Task: find the biaxial strain in the (0001) plane that brings the minimum direct gap of GeBi3SbTe7 (P3m1) to 0.49 eV. The result may deviate by 0.01 eV. We compute with optB86b-vdW in VASP 6.6.1. The structures used here come from a relaxation with rev-vdW-DF2. Only the following settings can be computed: -3, -1.5, 0, +1.5 and +3 %.

We start at 0 %. The result is 0.32 eV.

The value is too low. With one run, the direction is unclear. We add a run at -3 %, with result 0.49 eV.

The result is close enough to 0.49 eV. No further run is needed.